At which pressure does the mean nearest-neighbour distance of CoMo2 (fluorite) reach 2.460 Å, to within 0.001 Å? Calculations with SevenNet-0 in SevenNet answer the question. The available runs cover 0, 1.5, 3, 4.5 and 6 GPa and nothing in between.

We start at 0 GPa and obtain 2.482 Å.

It is known that pressure usually brings the atoms closer together. With the current value too high, the search moves to 3 GPa and obtains 2.468 Å.

Treating the change between the last two runs as linear, we expect the target near 4.7 GPa. The run at 4.5 GPa, the nearest available, gives 2.462 Å.

The last step was in the right direction but too small. Pushing on to 6 GPa gives 2.456 Å.

No setting reaches the target of 2.460 Å. It lies between the results for the neighbouring settings 4.5 GPa and 6 GPa, but neither is within the tolerance. The closer of the two is 4.5 GPa, with 2.462 Å, and a straight line between the two results meets the target at about 5.0 GPa.